Selecting a crystal from crystals that contain silicon by its mean nearest-neighbour distance

This section asks which of 10 crystals that contain silicon reaches a mean nearest-neighbour distance of 1.908 Å, to within 0.020 Å. Candidates are calculated one by one with r2SCAN in the unnamed code. The mean atomic mass of each candidate is already known and listed below.

| candidate | mean atomic mass (u) |
|---|---|
| SiGe4SnN8 (R3m) | 39.2 |
| NbNiSi2Ge2 (C2) | 58.8 |
| WMoSi (R3m) | 102.6 |
| Pt5Si3Ge2 (P4/mmm) | 120.5 |
| TiTaSi2 (P4/mmm) | 71.2 |
| RuSi (P2_13) | 64.6 |
| NbSi2 (Fddd) | 49.7 |
| ZrMnIrSi (F-43m) | 91.6 |
| Ni2Si (antifluorite) | 48.5 |
| Hf2Co4Si3Ge (Amm2) | 75.0 |

Within crystals that contain silicon, earlier results show a trend. Those whose mean atomic mass is higher mostly have a mean nearest-neighbour distance that is larger. This trend guides which candidate is taken next.

The first calculation is for NbSi2. It yields a mean nearest-neighbour distance of 2.544 Å. Since the result lies above the target, a crystal with a lower mean atomic mass is taken next: SiGe4SnN8, at 39.2 u, which gives 1.898 Å. The result meets the target of 1.908 Å within the tolerance. This crystal is the one sought, and the search ends after two runs.